Of 15 crystals that contain indium, one is sought whose band gap is 0.44 eV, within 0.09 eV. Runs use PBE in FLEUR, one candidate after another. Geometries come from an earlier relaxation with PBEsol.

Below are the candidates and their already known mean atomic mass.

| candidate | mean atomic mass (u) |
|---|---|
| LiIn (Fd-3m) | 61 |
| ScGaInN3 (P3m1) | 45 |
| AlIn2AsP2 (I-4m2) | 66 |
| In6MoO12 (R-3) | 51 |
| CuInS2 (R3m) | 61 |
| InCuAgSn (Pm) | 101 |
| Ti2In3Au3 (Amm2) | 129 |
| YAl2InN4 (P-42m) | 39 |
| InBSb2 (P3m1) | 92 |
| Sc2GaInO6 (P-3m1) | 37 |
| ScInCu2 (Heusler) | 72 |
| InSb (zinc blende) | 118 |
| InAu (P4/mmm) | 156 |
| Ga2InB2P5 (I-4m2) | 43 |
| GaIn4N5 (R-3m) | 60 |

Earlier results suggest a rule for crystals that contain indium. Those with a higher mean atomic mass mostly show a smaller band gap, and the next candidate is picked accordingly.

Starting with LiIn, the result is 0.00 eV.

That is too low, so next comes a crystal with a lower mean atomic mass: Ga2InB2P5, at 43 u. It gives 0.45 eV.

This crystal is the one sought. The search is complete after two runs.